Finding the share of Hg replaced by Zn at which HgTe (zinc blende) reaches a given band gap

The question is at which share of Hg replaced by Zn the band gap of HgTe (zinc blende) reaches 0.44 eV, within 0.10 eV. I answered it with HSE06 calculations in PySCF. The geometries come from a prior relaxation with PBEsol. Runs are possible only at 0, 25, 50, 75 and 100 %.

I started at 100 %, which gives 2.15 eV. With the first run at the limit of the range giving a value that was too high, every remaining setting lies on one side of it. Next in line was 50 %, which gave 0.88 eV. Drawing a straight line through the last two results puts the target near 33 %. I ran the nearest setting, 25 %, and got 0.41 eV. This meets the target of 0.44 eV within the tolerance, and the search stops after three runs.